# Tuning the lattice parameter a of Lu8Te (P-62m) by share of Lu replaced by Sc

The question is at what share of Lu replaced by Sc the lattice parameter a of Lu8Te (P-62m) reaches 8.5346 Å, to within 0.0200 Å. It is answered by calculations with r2SCAN in VASP. Runs can only be done at 0, 37.5, 62.5, 87.5 and 100 %. Nothing in between is available.

The first run, at 0 %, gives 8.9653 Å. As the opening run used the end-most setting and the result was too high, the search can only go one way from here. 37.5 % gave 8.8282 Å. Right direction, too short a step. Moving on to 62.5 % gives 8.6298 Å. The value moved towards the target without reaching it, so we go further, to 87.5 %, and get 8.5401 Å. That is within the tolerance of the target, so the search stops here after four runs.

For the record, every run described above, oldest first:

| share replaced (%) | a (Å) |
|---|---|
| 0 | 8.9653 |
| 37.5 | 8.8282 |
| 62.5 | 8.6298 |
| 87.5 | 8.5401 |